Question: at which biaxial strain in the (0001) plane does the band gap of CaGaSiH (P3m1) reach 0.543 eV, within 0.010 eV? Calculations with HSE06 in VASP answer it. Structures come from an earlier relaxation with PBEsol. Runs are possible only at -3, -1.5, 0, +1.5 and +3 %.

The search starts at +3 %, which gives 0.496 eV. The opening run took the outermost setting and fell short of the target. This leaves a single direction open. Moving to +1.5 % gives 0.549 eV. The result is within tolerance, which ends the search after two runs.